Which of the films with (110) faces comes closest to a target surface energy

To find a crystal among 11 films with (110) faces with a surface energy of 2.627 J/m² (within 0.100 J/m²), I calculated candidates one at a time using PBE in SIESTA.

Here is the mean nearest-neighbour distance for each candidate, taken from earlier calculations:

```
candidate     crystal structure    film  mean nearest-neighbour distance (Å)
In(110)                     bcc  16.2 Å                                3.288
TiN(110)              rock salt   7.5 Å                                2.033
NaBr(110)             rock salt   8.5 Å                                2.896
InSb(110)           zinc blende   4.7 Å                                2.845
LaC2(110)                I4/mmm   5.5 Å                                1.768
Zn2NiCu(110)             P4/mmm   3.8 Å                                2.483
Al(110)                     fcc   9.9 Å                                2.815
Co(110)                     fcc   6.2 Å                                2.382
InBi(110)           zinc blende  19.3 Å                                2.966
MgRh(110)             CsCl type   8.8 Å                                2.686
TiRu(110)             CsCl type   8.7 Å                                2.606
```

Going by earlier results for films with (110) faces, those with a larger mean nearest-neighbour distance mostly have a lower surface energy. This guides which one to try.

For InBi(110), the first candidate, the calculation gives 0.288 J/m².

Too low. Moving to a smaller mean nearest-neighbour distance, the next candidate is TiN(110) at 2.033 Å, giving 2.803 J/m².

Too high. Moving to a larger mean nearest-neighbour distance, the next candidate is Co(110) at 2.382 Å, giving 2.891 J/m².

Against expectation, Co(110) lands further from the target, which shows that mean nearest-neighbour distance isn't the only factor. To bring the value down, TiRu(110) is next, as its mean nearest-neighbour distance is larger (2.606 Å). The result is 2.680 J/m².

This crystal matches 2.627 J/m² within tolerance, which ends the search.